This search identifies, among 13 crystals that contain silver, a crystal whose formation energy equals 0.45 eV/atom within 0.02 eV/atom, calculating one candidate at a time (PBEsol, GPAW).

Earlier calculations give the volume per atom of each candidate:

```json
[
  {"candidate": "Na2NbAg4BiTe8 (Amm2)", "volume per atom (Å³)": 33.766},
  {"candidate": "CdAg2SnSe4 (Aem2)", "volume per atom (Å³)": 27.401},
  {"candidate": "In2Ag3Au3 (Pmm2)", "volume per atom (Å³)": 18.195},
  {"candidate": "Ag2Pt2WMo3 (Pmm2)", "volume per atom (Å³)": 15.274},
  {"candidate": "AgNO3 (R3m)", "volume per atom (Å³)": 12.084},
  {"candidate": "K2AgAs (Cmcm)", "volume per atom (Å³)": 28.910},
  {"candidate": "GaAgTeSe (P3m1)", "volume per atom (Å³)": 21.915},
  {"candidate": "MgZnAg2H6 (Fm-3m)", "volume per atom (Å³)": 9.809},
  {"candidate": "CuAgO4 (Amm2)", "volume per atom (Å³)": 10.444},
  {"candidate": "Cs3AgO (P6_3/mmc)", "volume per atom (Å³)": 38.585},
  {"candidate": "InNiAg (P3m1)", "volume per atom (Å³)": 15.891},
  {"candidate": "AlCuAg2 (I-4m2)", "volume per atom (Å³)": 14.861},
  {"candidate": "LiGaAgPt (F-43m)", "volume per atom (Å³)": 14.828}
]
```

Among crystals that contain silver, a larger volume per atom has mostly gone with a lower formation energy in earlier results, and this guides the search.

1. Na2NbAg4BiTe8 is tried first, with a formation energy of -0.13 eV/atom.
2. The result falls short of the target. Next is LiGaAgPt, with a smaller volume per atom of 14.828 Å³, which yields -0.43 eV/atom.
3. The step to LiGaAgPt went the wrong way, showing that the volume per atom is not all that counts. We continue. To raise the result, the next candidate has a smaller volume per atom: MgZnAg2H6 at 9.809 Å³, yielding 0.44 eV/atom.

This crystal meets the target of 0.45 eV/atom, ending the search after three runs.